We screen 9 crystals that contain nitrogen for an effective hole mass of 2.423 mₑ, allowing 0.070 mₑ, with sequential r2SCAN calculations in Quantum ESPRESSO 7.5. The geometries stem from an earlier relaxation at the PBEsol level.

Earlier calculations give the following values of minimum direct gap for the candidates.

```
candidate  structure  minimum direct gap (eV)
MgMoN2      P6_3/mmc                    1.817
HfZnN2      I4_1/amd                    1.801
B2PN            P3m1                    0.951
Sr3NCl3        Pm-3m                    1.503
Si2N2O        Cmc2_1                    5.445
B4PN3          P-43m                    1.885
RbN3          P4/mmm                    4.169
YSc3B2N6          Cm                    2.635
ZnSiN2          P3m1                    1.000
```

In earlier results for crystals that contain nitrogen, crystals with a larger minimum direct gap mostly show a larger effective hole mass. The search relies on this trend. For YSc3B2N6, the first candidate, the calculation gives 1.512 mₑ. Since the result is too low, the next candidate has a larger minimum direct gap. RbN3 (4.169 eV) gives 2.096 mₑ. A straight line through the last two results puts the target at a minimum direct gap of about 5.028 eV. Of the remaining candidates, Si2N2O comes closest (5.445 eV) and gives 2.430 mₑ. The search ends with Si2N2O, whose value of 2.430 mₑ matches 2.423 mₑ within the tolerance.